Calculations with SevenNet-0 in SevenNet are used to determine the share of Ti replaced by Ta at which BaTiO3 (cubic perovskite) attains a lattice parameter a of 4.139 Å, to within 0.005 Å. The search is confined to the settings 0, 33.3, 66.7 and 100 %, since these are the only ones at which a run can be made.

At 0 %, the starting point, the result is 4.035 Å. The search began at an end of the available settings, where the result proved too low. With every remaining option on the opposite side, the natural next step was 33.3 %, and it produced 4.079 Å.

A linear estimate from the last two results places the target at about 79 %, so the next run is made at 66.7 %, the closest setting available, and gives 4.111 Å. A straight line through the last two runs reaches the target at about 96 %. The nearest available setting is 100 %, which gives 4.139 Å. This lies within the tolerance, and the search ends here.